We search 12 crystals of three elements for an effective electron mass of 0.22 mₑ, within 0.02 mₑ, using r2SCAN+D4 calculations in VASP 6.6.1, one candidate after another. Before these calculations, the structures had been relaxed with another method, PBE.

Known from earlier calculations, the minimum direct gap of each candidate is given in the following table.

```
candidate         minimum direct gap (eV)
Sr3Se2S (P-6m2)                     3.036
MgZn6O7 (Imm2)                      1.326
Al3GaP4 (P-43m)                     1.986
In2CdO4 (spinel)                    1.496
GaInP2 (Cm)                         1.153
Li3AsO4 (Pmn2_1)                    4.896
Ga2CdO4 (spinel)                    2.204
Ba3Se2S (P-6m2)                     2.582
AlInO3 (R3c)                        2.888
Mg3Se2S (P-6m2)                     2.580
GaInP2 (R3m)                        1.020
AlB3N4 (P3m1)                       5.503
```

In earlier results for crystals of three elements, crystals with a larger minimum direct gap mostly show a larger effective electron mass. That is the rule used here to select candidates.

1. As a first candidate, Ba3Se2S gives 0.64 mₑ.
2. The result is too high, so the search moves to a smaller minimum direct gap. For GaInP2 (R3m), with 1.020 eV, the value is 0.09 mₑ.
3. Drawing a straight line through the last two results gives a minimum direct gap of about 1.389 eV. The closest remaining candidate is MgZn6O7, at 1.326 eV, which gives 0.21 mₑ.

Since the result lies within the tolerance, the search is over and this crystal is the one sought.